# A search among crystals that contain boron for a given minimum direct gap

Which of 16 crystals that contain boron has a minimum direct gap of 2.68 eV, within 0.20 eV? The minimum direct gap is calculated with PBEsol in VASP, one candidate at a time.

Earlier calculations give the mean nearest-neighbour distance of each candidate, listed below.

```
candidate                mean nearest-neighbour distance (Å)
B2SbP (P3m1)                                          2.0347
BC2N (Pmm2)                                           1.5441
CsMo2BO8 (P-3m1)                                      1.8231
YAlB2N4 (R3m)                                         1.7022
B3SbP2 (Cmc2_1)                                       1.9934
AlB4P4N (R3m)                                         1.8776
Ga3B2N5 (I-4m2)                                       1.7550
Ta3B3N8 (P-6)                                         1.6851
Sc2GaInB2N6 (C2)                                      1.7007
GaB4As5 (Cm)                                          2.1053
LiBeBO3 (P-1)                                         1.4928
BPO4 (P1)                                             1.4611
B3BiO6 (C2)                                           1.4516
YBO3 (cubic perovskite)                               1.8650
GaInBP3 (P3m1)                                        2.1956
Sc2BN3 (P6_3mc)                                       1.8183
```

The search draws on a trend seen earlier for crystals that contain boron: a larger mean nearest-neighbour distance mostly comes with a smaller minimum direct gap.

1. First, LiBeBO3 is calculated. Its minimum direct gap is 6.24 eV.
2. Above target, so the search moves to B3SbP2, with a larger mean nearest-neighbour distance (1.9934 Å), and obtains 0.46 eV.
3. A straight line through the last two results puts the target at a mean nearest-neighbour distance of about 1.8011 Å. Of the remaining crystals, Sc2BN3 comes nearest (1.8183 Å) and gives 2.70 eV.

With this result the crystal in question is found, after three runs.